**Target volume per atom within crystals that contain selenium**

Candidates are calculated one after another until one has a volume per atom of 45.4 Å³, within 1.0 Å³. The pool holds 11 crystals that contain selenium. The method is PBE in VASP.

For each candidate, the mean atomic mass is known in advance:

| candidate | structure | mean atomic mass (u) |
|---|---|---|
| Sn2As2Se | P6/mmm | 93.2 |
| Nb2PdSe4 | C2/m | 86.9 |
| MgCd3Se4 | P4/mmm | 84.7 |
| AgSn2SeI3 | P4/mmm | 115.0 |
| As2Se | P4/mmm | 76.3 |
| Pb2Se | Pn-3m | 164.5 |
| Be4Se | P4/mmm | 23.0 |
| TiPdSe4 | I422 | 78.4 |
| PtSe3 | P6_3/mmc | 108.0 |
| SiSe4 | I-43m | 68.8 |
| GeSe2 | P4_2/nmc | 76.9 |

The choice of candidate follows a rule for crystals that contain selenium. In earlier results, a higher mean atomic mass mostly came with a larger volume per atom. The first candidate is Pb2Se. Its volume per atom comes out as 46.8 Å³. This is above the target. The next candidate should have a lower mean atomic mass. The choice is AgSn2SeI3 (115.0 u), which gives 45.3 Å³. This is the crystal sought. The search stops after two runs.